### Exercise: screening crystals that contain sulfur for a target refractive index at 589 nm with excitons

There are 8 candidates, all of them crystals that contain sulfur. We want one with a refractive index at 589 nm with excitons of 2.702, accurate to 0.040. The calculations use HSE06+BSE, run in VASP. The geometries used here come from an earlier relaxation with HSE06+D3. The following table lists the mean atomic mass of each candidate, which is known beforehand.

```
candidate    structure  mean atomic mass (u)
Mg2Al2Te2S3      P-3m1                    50
H4CSN2          P2_1/c                    10
H4CSN2          Pmc2_1                    10
HgS               Pnma                   116
H4CSN2         P-42_1m                    10
H4CSN2            Pnma                    10
AlS           P6_3/mmc                    30
GeS2            P2_1/c                    46
```

For crystals that contain sulfur, earlier results link the mean atomic mass to the refractive index at 589 nm with excitons. A higher mean atomic mass mostly comes with a higher refractive index at 589 nm with excitons. The search follows this trend. First we take H4CSN2 (Pmc2_1). Its refractive index at 589 nm with excitons is 1.973. This is too low. So we choose a crystal with a higher mean atomic mass: Mg2Al2Te2S3, with 50 u. It gives 2.704. That is close enough to 2.702. This crystal is our answer.